The task is to find, among 12 crystals that contain zirconium, one whose mean nearest-neighbour distance is 2.55 Å, within 0.02 Å. Candidates are calculated one after another with PBE+D3(BJ) in VASP.

The mean atomic masses of all candidates are available beforehand and listed here:

| candidate | mean atomic mass (u) |
|---|---|
| ZrGe2SnS8 (Pmm2) | 51 |
| ZrTeSe (P-6m2) | 99 |
| ZrSnO4 (P-3m1) | 46 |
| ZrVSe2S2 (Pm) | 61 |
| ZrHfNbS6 (P3m1) | 62 |
| ZrMoTeS3 (P3m1) | 68 |
| ZrHfTi2S8 (P2/m) | 52 |
| ZrSnTe4 (P2/m) | 120 |
| ZrHfI8 (P2) | 128 |
| Zr2Pt2Se7S (P3m1) | 96 |
| ZrSn2Se5S (P3m1) | 84 |
| ZrHfTaVTe8 (P2/m) | 127 |

Among crystals that contain zirconium, a higher mean atomic mass has mostly gone with a larger mean nearest-neighbour distance in earlier results, and this guides which candidate we try. First up is ZrHfI8, which gives 2.77 Å. The value is above the target. A lower mean atomic mass is therefore sought, and Zr2Pt2Se7S (96 u) is calculated next, giving 2.58 Å. Following a straight line through the last two points, we look for a mean atomic mass near 91 u. That leads to ZrSn2Se5S (84 u), with a result of 2.68 Å. ZrSn2Se5S does not follow the rule of thumb: its result lies further from the target. Other things besides the mean atomic mass matter, and the search continues. To bring the result down, a crystal with a lower mean atomic mass is chosen, namely ZrMoTeS3 at 68 u, and it yields 2.54 Å. This crystal meets the target, and the search ends after four runs.